Finding the strain along [110] under uniaxial stress that gives NbAs (I4_1md) the density I want

The aim is to locate the strain along [110] under uniaxial stress for which the density of NbAs (I4_1md) comes to 7.857 g/cm³ within 0.004 g/cm³, using PET-OMat-S in UPET 0.3.1. Runs are only possible at -2.25, -1.5, -0.75 and 0 %, so the answer has to come from one of those settings.

At -2.25 %, the first result is 7.880 g/cm³. At this point the result is too high. We know that stretching a crystal usually lowers its density, so the search moves to -0.75 %, and that run gives 7.826 g/cm³.

From a straight line through the last two runs, the target should be met at around -1.61 %. The closest setting is -1.5 %, and it gives 7.854 g/cm³. That meets the target: at -1.5 % the value is 7.854 g/cm³, after three runs in total.

For reference, here are all the runs described above, in the order I made them:

\begin{tabular}{lr}
\hline
strain (\%) & density (g/cm³) \\
\hline
-2.25 & 7.880 \\
-0.75 & 7.826 \\
-1.5 & 7.854 \\
\hline
\end{tabular}